At which biaxial strain in the (001) plane does Li6MnCoN4 (I222) attain a strain normal to the plane of 0.28 % (tolerance 0.03 %)? This is addressed with PET-OMat-S calculations performed in UPET. Calculations are available only at the following settings: -1.5, -0.75, +0.75 and +1.5 %.

The first run, at +0.75 %, gives -0.13 %.

It is known that a crystal that is stretched in a plane usually gets thinner across it. As the value so far is too low, the search moves to -1.5 %, which gives 0.29 %.

This lies within the tolerance, and the search ends.